**Screening crystals that contain zirconium for a target formation energy**

Here we look for a crystal among 12 crystals that contain zirconium with a formation energy of -2.66 eV/atom, within 0.10 eV/atom, calculating the formation energy with PBEsol in VASP candidate by candidate.

From earlier calculations, the candidates have the following values of mean nearest-neighbour distance.

<table>
<tr><th>candidate</th><th>structure</th><th>mean nearest-neighbour distance (Å)</th></tr>
<tr><td>ZrZnCu2Se4</td><td>Aem2</td><td>2.3962</td></tr>
<tr><td>Zr3Ti3Al2Ni</td><td>Amm2</td><td>2.6669</td></tr>
<tr><td>KZr2BiO6</td><td>I-42m</td><td>2.1912</td></tr>
<tr><td>Zr4As5P3</td><td>Pm</td><td>2.6558</td></tr>
<tr><td>ZrHf3N4</td><td>Pm-3m</td><td>2.2533</td></tr>
<tr><td>Zr3PbO8</td><td>Cmmm</td><td>2.1026</td></tr>
<tr><td>Zr6NiGe2</td><td>P-62m</td><td>2.7388</td></tr>
<tr><td>Zr2HfSnO8</td><td>P-4m2</td><td>2.0545</td></tr>
<tr><td>Zr3Hf3SiC2N3</td><td>Cm</td><td>2.2458</td></tr>
<tr><td>ZrHf2TaSi4</td><td>Pmm2</td><td>2.6564</td></tr>
<tr><td>Zr2HfTiO8</td><td>P-42m</td><td>1.9892</td></tr>
<tr><td>ZrNb3</td><td>Cmmm</td><td>2.7942</td></tr>
</table>

In earlier results for crystals that contain zirconium, the ones with a larger mean nearest-neighbour distance mostly had a higher formation energy as well. This serves as a guide for the search. The search starts with Zr2HfSnO8, which gives -3.09 eV/atom. Too low. Moving to a larger mean nearest-neighbour distance, the next choice is KZr2BiO6 (2.1912 Å), which yields -2.67 eV/atom. This crystal is within the tolerance, and the search is complete.